### Screening crystals of space group C222 for a chosen bulk modulus

The question here is which of 9 crystals of space group C222 has a bulk modulus of 68.8 GPa, within 3.0 GPa. We calculate the bulk modulus one candidate at a time with PBEsol in GPAW 26.7.0. From earlier calculations, we already know the formation energy of each candidate:

```
candidate    formation energy (eV/atom)
Al4GaInAs6                       -0.367
Ta3Si2Ge4                        -0.399
WMo2Si6                          -0.507
Cr2WSi6                          -0.412
Ti2WGe6                          -0.377
W2MoSi6                          -0.442
Ta2NbGe6                         -0.376
ZrGe2SnO8                        -2.078
HfTa2Si4Ge2                      -0.523
```

For crystals of space group C222, earlier results suggest that a higher formation energy mostly goes with a lower bulk modulus. That tells us which candidate to try. Starting with HfTa2Si4Ge2, the bulk modulus is 172.4 GPa. The result exceeds the target. The next choice, Al4GaInAs6, has a higher formation energy of -0.367 eV/atom and gives 69.4 GPa. This is the crystal we were looking for, so the search ends here.